Lu2BiN (P4/nmm): the pressure for a given volume per atom

This search looks for the pressure that gives Lu2BiN (P4/nmm) a volume per atom of 20.653 Å³ ± 0.080 Å³. The runs are made with PBEsol in the unnamed code. The available settings are limited to 0, 2, 4 and 8 GPa.

The first run is at 0 GPa and gives 21.177 Å³.

So far the value is too high. It is known that pressure lowers the volume per atom. This points to 4 GPa as the next setting. The result is 20.238 Å³.

Joined by a straight line, the last two runs reach the target at about 2.2 GPa. So the next run is at 2 GPa, the nearest setting available. It gives 20.672 Å³.

This meets the target of 20.653 Å³. The search took three runs.